Among 13 crystals that contain sodium, a crystal with a density of 5.1 g/cm³, within 0.1 g/cm³, is sought. Candidates are calculated one after another with LDA, using VASP. The candidates are listed below together with their mean atomic mass, which is known in advance.

| candidate | structure | mean atomic mass (u) |
|---|---|---|
| NaI | CsCl type | 75 |
| NaSc | P4/mmm | 34 |
| NaCl | zinc blende | 29 |
| NaCa3 | Cu3Au type | 36 |
| NaLiICl | P4/mmm | 48 |
| NaMoO3 | cubic perovskite | 33 |
| Na2S | antifluorite | 26 |
| Na2Ag | P6/mmm | 51 |
| Na3BrO | Pm-3m | 33 |
| Na3SbH | Pm-3m | 38 |
| Na3Sc | Cu3Au type | 28 |
| NaTiTe3 | cubic perovskite | 91 |
| NaB | rock salt | 17 |

In earlier results for crystals that contain sodium, the densities and mean atomic masses mostly rise together: a higher mean atomic mass goes with a higher density. The search draws on this.

1. For NaCa3, the first candidate, the result is 1.6 g/cm³.
2. This is below the target, so a crystal with a higher mean atomic mass is taken next. The choice is NaTiTe3, whose mean atomic mass is 91 u, and it gives 5.1 g/cm³.

This crystal is therefore the one sought, and the search ends here.